### Finding the biaxial strain in the (0001) plane that gives ZrHfMo4N6 (P312) the density we want

At what biaxial strain in the (0001) plane does the density of ZrHfMo4N6 (P312) reach 9.52 g/cm³, to within 0.01 g/cm³? In this example we answer that question with r2SCAN calculations in VASP 6.6.1. Each calculation has to use one of the settings listed here: -1, -0.5, 0, +0.5 and +1 %.

The first run, at -1 %, gives 9.74 g/cm³.

At the moment the value is too high. It helps to recall that stretching a crystal usually lowers its density. Following this, we choose -0.5 %, and the result is 9.67 g/cm³.

Fitting a straight line to the last two runs puts the target at about +0.57 %. Running at the nearest available setting, +0.5 %, we obtain 9.52 g/cm³.

The result is close enough to the target value of 9.52 g/cm³, so no further runs are needed.